Runs with PBE in Quantum ESPRESSO are used to find the biaxial strain in the (001) plane at which YInN2 (P4/mmm) reaches an in-plane stress of 5.324 GPa. A deviation of up to 0.600 GPa is accepted. Runs are possible only at -2, -1, +1 and +2 %.

The first run, at -1 %, gives -3.132 GPa. The value so far is too low. We know that more stretching needs more tensile stress. This points to +1 % as the next setting. It gives 2.727 GPa. By a linear estimate, the target lies at about +1.9 %. The next run is at +2 %, the nearest available setting. It yields 5.097 GPa. This result meets the target. The search stops after three runs.

The table gives each run in the sequence in which it was done.

<table>
<tr><th>strain (%)</th><th>in-plane stress (GPa)</th></tr>
<tr><td>-1</td><td>-3.132</td></tr>
<tr><td>1</td><td>2.727</td></tr>
<tr><td>2</td><td>5.097</td></tr>
</table>